The task is to find which of 12 films with (010) faces has an ionisation energy of 4.82 eV, within 0.06 eV. The ionisation energy is calculated for one candidate at a time, with r2SCAN in VASP 6.6.1.

The band gap of every candidate is known from earlier calculations. It is listed below.

| candidate | crystal structure | film | band gap (eV) |
|---|---|---|---|
| Al3SbPN(010) | Cm | 3.6 Å | 2.152 |
| Al4GaAsP4(010) | Cm | 3.9 Å | 2.485 |
| Al4GaAs5(010) | Cm | 6.0 Å | 0.647 |
| AlGa2InP4(010) | Cm | 3.9 Å | 2.289 |
| AlIn2P3(010) | Cc | 3.5 Å | 2.556 |
| Zn2SnO4(010) | Pbam | 4.9 Å | 2.239 |
| MgPbS2(010) | Pmmn | 14.2 Å | 1.660 |
| PbTe(010) | NiAs type | 11.6 Å | 0.664 |
| AlIn2SbAs2(010) | Imm2 | 6.4 Å | 0.230 |
| Ca2Ge(010) | Pnma | 7.2 Å | 0.241 |
| Al2In3As3P2(010) | Cm | 6.2 Å | 0.875 |
| TaVO5(010) | P2_1/m | 7.5 Å | 1.985 |

The candidates are films with (010) faces. For such films with (010) faces, earlier results link a larger band gap with a higher ionisation energy in most cases. The choice relies on this link.

First candidate: Zn2SnO4(010). The calculation gives 6.32 eV.

Too high. The next pick is Al2In3As3P2(010), whose band gap is smaller, at 0.875 eV. The result is 5.51 eV.

The result is above the target. So a crystal with a smaller band gap comes next: AlIn2SbAs2(010), at 0.230 eV. It yields 4.86 eV.

This crystal is the one sought. The search ends.